MACE 0.3.16 calculations with MACE-MPA-0 guide the search. The target is a density of 4.635 g/cm³ for TiAl3O6 (R3), within 0.080 g/cm³. We vary the share of Al replaced by Ga. We can run the calculation only at 0, 33.3, 66.7 and 100 %.

Run one uses 0 % and yields 4.071 g/cm³. With the first run placed at the extreme end of the range and its result too low, the search could only move in one direction. 33.3 % was therefore tried next, giving 4.656 g/cm³. This lies within the tolerance of the target, so the search ends. The runs bracket the target. Interpolation places exactly 4.635 g/cm³ near 32.1 %.